The transverse speed of sound of In5Sb2As3 (Cm) was calculated with UPET 0.3.1 at the PET-MAD-S 1.6 level for several values of the share of In replaced by Al, until a value of 2.5 km/s was reached within 0.1 km/s. Runs can be performed only at the settings 0, 20, 60, 80 and 100 %, and no intermediate values are accessible.

At 0 %, a value of 2.0 km/s was obtained. The first run was performed at an end of the range of settings and fell short of the target. The remaining candidates therefore lay on one side only, and the calculation was repeated with 20 %, giving 2.2 km/s. A linear estimate from the previous two runs suggests 50 %. Accordingly, 60 % was chosen as the nearest available setting, yielding 2.5 km/s. The deviation from the target of 2.5 km/s is smaller than the tolerance, and the search was stopped at this point.